# Searching crystals of two elements for a given elastic constant C33

The aim is to find, among 11 crystals of two elements, a crystal with an elastic constant C33 of 78.2 GPa within 10.0 GPa. Candidates are calculated one after another with MACE-MPA-0+D3(BJ) in MACE.

Below, the mean nearest-neighbour distance of each candidate is given as found in earlier calculations.

\begin{tabular}{lrr}
\hline
candidate & structure & mean nearest-neighbour distance (Å) \\
\hline
AlO & I4/mmm & 1.914 \\
GaTe & P6\_3mc & 2.547 \\
ZnO & wurtzite & 1.989 \\
SnS2 & CdI2 type & 2.575 \\
InO & I4/mmm & 2.210 \\
Bi2S3 & R-3m & 2.778 \\
NbP & I4\_1md & 2.494 \\
SI2 & rutile & 2.680 \\
WSe2 & R3m & 2.539 \\
CdTe & wurtzite & 2.835 \\
NbN & I4\_1md & 2.218 \\
\hline
\end{tabular}

Earlier results for crystals of two elements show that those with a larger mean nearest-neighbour distance mostly have a lower elastic constant C33. This guides the choice of candidates.

1. We start with SI2, which gives 55.8 GPa.
2. Too low. A smaller mean nearest-neighbour distance should help, so SnS2 (2.575 Å) comes next and yields 38.4 GPa.
3. Contrary to the rule of thumb, SnS2 took the value further from the target. The mean nearest-neighbour distance is clearly not all that counts, and the search continues. To bring the value up, the search moves to a smaller mean nearest-neighbour distance. With 2.494 Å, NbP is chosen, and it gives 350.9 GPa.
4. A linear estimate based on the last two results points to a mean nearest-neighbour distance of about 2.565 Å, and GaTe, the nearest remaining candidate at 2.547 Å, yields 39.1 GPa.
5. Since the value is too low, we turn to WSe2, with a smaller mean nearest-neighbour distance of 2.539 Å. The result is 82.7 GPa.

With this result, the search has found its crystal after five runs.